The band gap of crystals of three elements: picking a crystal that meets a target

Let us find, among 9 crystals of three elements, one whose band gap is 2.92 eV within 0.10 eV. We calculate the candidates one by one with RPBE in GPAW 26.7.0. The atomic positions and cell shapes were taken from a relaxation with r2SCAN. The table below gives the mean atomic mass of each candidate, which is known beforehand.

```
candidate         mean atomic mass (u)
VBO4 (I-4)                          21
AlInO3 (Cm)                         38
TiSnSe4 (I-4)                       80
Au3Pd3Sn2 (Pmm2)                   143
SiSnSe4 (I-4)                       77
MgPbSe2 (P6_3mc)                    97
Si3GeSn2 (Imm2)                     66
YIn4N5 (I4/m)                       62
YAlO3 (Cm)                          33
```

For crystals of three elements, earlier results show the mean atomic mass and the band gap mostly moving in opposite directions, so a higher mean atomic mass suggests a smaller band gap. That guides our choice.

Starting with AlInO3, we get 1.91 eV. Since the result is too low, VBO4 comes next. Its mean atomic mass of 21 u is lower. The calculation gives 2.92 eV. This crystal fits the target, and the search is done.